For 15 crystals that contain calcium, the task is to find one whose longitudinal speed of sound equals 5.7 km/s within 0.1 km/s, by calculating the longitudinal speed of sound of single candidates in VASP 6.6.1 with r2SCAN. The volume per atom of each candidate is known from earlier calculations and is listed below.

\begin{tabular}{lrr}
\hline
candidate & structure & volume per atom (Å³) \\
\hline
CaTiO3 & cubic perovskite & 11.49 \\
CaH2 & Pnma & 11.84 \\
CaCdO2 & P4/mmm & 13.49 \\
BaCaSn2O6 & Fm-3m & 13.59 \\
CaCl2 & Pbcn & 27.79 \\
CaGe2PbO6 & Fm-3m & 10.94 \\
Ca6SiBiN2 & Fm-3m & 22.71 \\
CaSi2 & P4\_132 & 21.43 \\
CaSnO3 & R-3 & 13.47 \\
Ca4Bi2O & I4/mmm & 26.55 \\
CaTeO4 & I4\_1/a & 13.20 \\
SrCa3 & Cu3Au type & 46.50 \\
CaMg3H8 & Immm & 11.30 \\
Ca4P2O & I4/mmm & 21.76 \\
Ca6SiGeO2 & Fm-3m & 20.91 \\
\hline
\end{tabular}

The choice of candidates is guided by earlier results for crystals that contain calcium, in which a larger volume per atom mostly goes with a lower longitudinal speed of sound. CaCl2 was calculated first and yielded 4.6 km/s. To bring the value up, the next pick had a smaller volume per atom. It was Ca6SiGeO2, whose volume per atom was 20.91 Å³, and the result was 6.9 km/s. Joining the last two results by a straight line, the target corresponds to a volume per atom of approximately 24.50 Å³. The calculation for Ca6SiBiN2, the nearest remaining candidate at 22.71 Å³, gave 5.8 km/s. With this result inside the tolerance, the search among the crystals was concluded after three runs.